Finding the pressure at which ZrTiN2 (P4/mmm) attains a chosen volume per atom

Using PBE in Quantum ESPRESSO, I searched for the pressure at which the calculated volume per atom of ZrTiN2 (P4/mmm) equals 10.76 Å³ to within 0.01 Å³. Calculations can be carried out only at the following settings: 0, 1.5, 3 and 6 GPa.

The initial calculation at 0 GPa resulted in 11.00 Å³.

Given that pressure lowers the volume per atom, and that the value so far was too high, the appropriate next setting was 1.5 GPa. At this setting I found 10.94 Å³.

From a linear estimate through the last two points, the target should lie at roughly 6.0 GPa. I chose 6 GPa as the nearest available setting, which gave 10.76 Å³.

This lies within the tolerance around the target of 10.76 Å³, so I ended the search after three runs.